**Which strain along [0001] under uniaxial stress gives Hf3TiW8 (R3m) the wanted volume per atom**

Search over the strain along [0001] under uniaxial stress for Hf3TiW8 (R3m), target volume per atom 18.06 Å³, tolerance 0.01 Å³. Method PBE, program VASP. Settings that can be run are limited to -1.6, -0.8, 0, +0.8 and +1.6 %.

First run at +0.8 %: 18.24 Å³. The value is too high. Stretching a crystal usually gives it more volume, so the search moves to -0.8 %, which gives 18.12 Å³. Straight-line estimate: -1.60 %. Next run at the nearest available setting, -1.6 %. Result 18.06 Å³. That meets the target 18.06 Å³ within tolerance. Search stopped after three runs.